# Searching films that contain cadmium for a given ionisation energy

Using PBE calculations in VASP, one crystal at a time, we look among 16 films that contain cadmium for an ionisation energy of 5.159 eV, within 0.060 eV.

The table below lists, for each candidate, the band gap obtained in earlier calculations.

| candidate | crystal structure | film | band gap (eV) |
|---|---|---|---|
| Cd5Se2S3(11-20) | R3m | 4.3 Å | 2.016 |
| Zn3Cd2SeS4(11-20) | R3m | 8.0 Å | 1.984 |
| ZnCdHgS3(11-20) | P3m1 | 8.2 Å | 1.422 |
| HfCdO3(001) | C2/m | 7.1 Å | 2.678 |
| ZnCd2SeS2(010) | Imm2 | 8.3 Å | 1.482 |
| CdSnTe2(11-20) | R-3m | 8.9 Å | 0.369 |
| Cd2HgSeS2(11-20) | P3m1 | 8.6 Å | 1.208 |
| LiCdAs(110) | half-Heusler | 4.5 Å | 1.002 |
| Cd4SeS3(010) | Cm | 6.4 Å | 1.924 |
| Cd2TeS(110) | – | 9 Å, S at the surface | 0.950 |
| Zn3Cd2TeS4(11-20) | R3m | 8.1 Å | 1.466 |
| MgCd4Se5(11-20) | R3m | 4.4 Å | 2.064 |
| CdSiAs2(11-20) | – | 8 Å, As at the surface | 0.351 |
| BeCd2Se2S(010) | Imm2 | 18.4 Å | 1.221 |
| CdHg4TeSe4(010) | Imm2 | 6.7 Å | 0.596 |
| Mg2Cd2TeSe3(11-20) | P3m1 | 4.4 Å | 2.492 |

Earlier results give a useful hint here. For films that contain cadmium, a larger band gap mostly goes together with a higher ionisation energy, so we can use the band gap of each candidate to guide the choice.

Beginning with ZnCdHgS3(11-20), we find 5.898 eV.

This is too high, so we turn to a crystal with a smaller band gap: CdSnTe2(11-20), whose band gap is 0.369 eV. It gives 4.596 eV.

A linear estimate from the last two points places the target at a band gap of roughly 0.824 eV. We therefore take Cd2TeS(110) (0.950 eV), the nearest of those left, and obtain 5.521 eV.

Joining the last two results by a straight line, we expect the target near a band gap of 0.723 eV. The closest remaining candidate is CdHg4TeSe4(010), at 0.596 eV, which yields 5.165 eV.

This crystal is therefore the one we were looking for.